At which thickness of a film with (110) faces does the net spin moment per atom of FePt (P4/mmm) reach 1.615 μB, within 0.004 μB? We answer this with calculations using LDA in FLEUR MaX-R8.1. The structures used here are not relaxed with the same method. They were relaxed earlier with PBEsol. The available settings are 5.7, 7.6, 9.5 and 11.4 Å. Values between them cannot be run.

Starting at 5.7 Å, the calculation gives 1.668 μB.

The result of the first run, made at the edge of the range of settings, was above the target. This leaves settings on one side only. Of these, 9.5 Å is run next, with the result 1.615 μB. No further runs are needed, because this value is within the tolerance. In total, the search took two runs.